# Shear strain between [11-20] and [1-100] as a control on the volume per atom of ZrZnI6 (R3)

We ask at which shear strain between [11-20] and [1-100] the volume per atom of ZrZnI6 (R3) reaches 36.156 Å³, within 0.003 Å³, and answer this with PBE+D3(BJ) calculations in VASP 6.6.1. No settings other than 0, +1.5, +3 and +4.5 % were considered in the runs.

Starting at 0 %, the result is 36.258 Å³. With the extreme setting already giving too high a value, the search can only proceed in one direction. The next run therefore uses +1.5 %, and the value it gives is 36.163 Å³. The direction was correct, though the step was not large enough. At +3 %, further on, the value is 36.156 Å³. That result is close enough to the target, so no further runs are needed. In total the search took three runs.